# Tuning the volume per atom of HfNbO4 (P-4m2) through the strain along [100] under uniaxial stress

The aim is to find the strain along [100] under uniaxial stress that brings the volume per atom of HfNbO4 (P-4m2) to 10.50 Å³ within 0.01 Å³. We calculate this with PBEsol in VASP 6.6.1. We compute this quantity only at -0.75, 0, +0.75 and +1.5 %.

The search begins at 0 %, which yields 10.54 Å³. The value so far is too high. Since stretching a crystal usually gives it more volume, the next run uses −0.75 %, which gives 10.51 Å³. With this value inside the tolerance around the target of 10.50 Å³, the search concludes.